Target: volume per atom of ZrHf2TiO8 (P2) equal to 13.28 Å³ ± 0.02 Å³, varying the biaxial strain in the (001) plane. Method: PBEsol, run in VASP. The set of permitted settings is restricted to -2, -1, 0, +1 and +2 %.

At -2 % the calculation yields 13.11 Å³.

Present result: too low. Relevant relation: stretching a crystal usually gives it more volume. Next setting: -1 %. Result at -1 %: 13.19 Å³.

A straight line through the last two runs reaches the target at about +0.1 %. The nearest available setting is 0 %, which gives 13.27 Å³.

The result lies within the tolerance, so the search ends here.